At which biaxial strain in the (100) plane does the strain normal to the plane of HfWO5 (Pmm2) come to 1.2 %, within 0.1 %? This question is addressed by PET-MAD-S 1.6 calculations performed with UPET. The settings considered here are limited to -2, -1, +1 and +2 %.

At +1 %, the first run returns -0.6 %. The result to date is too low. It is established that a crystal that is stretched in a plane usually gets thinner across it, so the search continues with -2 %, for which a value of 1.2 % is obtained. The target is reproduced within the tolerance, and the search terminates at this point.